This section determines the strain along [110] under uniaxial stress at which the volume per atom of SnPb3Te3Se (P4/mmm) reaches 30.290 Å³, within 0.030 Å³, using LDA calculations in CP2K 2026.2. Calculations are available only at the settings -1, -0.5, 0, +0.5 and +1 %.

The search begins at +0.5 %, where the result is 30.559 Å³.

The value obtained so far is too high. Since stretching a crystal usually gives it more volume, the next run uses -0.5 %, which gives 30.282 Å³.

With the result inside the tolerance, the search is complete after two runs.